Here the question is which of 16 crystals of space group C2 reaches a formation energy of -0.6163 eV/atom, give or take 0.1000 eV/atom. The formation energy is computed for one candidate at a time, with MACE-MPA-0+D3(BJ) in MACE.

The following table collects the mean nearest-neighbour distance of the candidates, as obtained in earlier calculations.

| candidate | mean nearest-neighbour distance (Å) |
|---|---|
| Hf2CO6 | 1.62 |
| Zn2Sn2As3P | 2.44 |
| TiSi2SnO8 | 1.68 |
| AlGaP2Se8 | 2.26 |
| NaCuH2O2 | 1.35 |
| As4S3O3 | 1.97 |
| AlGaP2S8 | 2.09 |
| SiGeSn2O8 | 1.75 |
| MgGe3O7 | 1.79 |
| ZrTiI8 | 2.72 |
| AlGaP2O8 | 1.58 |
| YScN2 | 2.29 |
| Hg2GeSnAs2P2 | 2.44 |
| NbIBrO | 2.31 |
| CdGe2SnO7 | 1.83 |
| MgSc4HfIn2O12 | 2.01 |

The choice is guided by earlier results for crystals of space group C2, in which a larger mean nearest-neighbour distance mostly goes with a higher formation energy.

Hg2GeSnAs2P2 is the first candidate. Its result is 0.0654 eV/atom. This is too high, so we move to a crystal with a smaller mean nearest-neighbour distance: AlGaP2Se8, with 2.26 Å. It gives -0.2851 eV/atom. We next take AlGaP2S8, whose mean nearest-neighbour distance of 2.09 Å is closest to the linear estimate of 2.09 Å from the last two results. It gives -0.5501 eV/atom. This matches the target of -0.6163 eV/atom within the tolerance, so this crystal is the one we were looking for, found after three runs.